We want to find the biaxial strain in the (001) plane at which Ge4TeSeS2 (Pm) has a band gap of 0.684 eV, give or take 0.004 eV. To get there we run LDA calculations in PySCF. The geometry of each crystal comes from an earlier relaxation with rev-vdW-DF2. The settings we can run are 0, +1, +2 and +3 %, and those are the only ones available to us.

We begin at 0 %, which gives 0.616 eV. Since the first run sat at one end of the range and its value was already too low, there is only one direction left to go. So we move to +1 %, which gives 0.641 eV. From the last two runs, a linear estimate says about +2.7 %. We go to +3 %, as close as we can get, and the result is 0.697 eV. The runs at +1 % and +3 % bracket the target. At +2 %, between them, we get 0.687 eV. Close enough, so no further runs are needed. An interpolation between the runs suggests that exactly 0.684 eV is reached at about +1.93 %.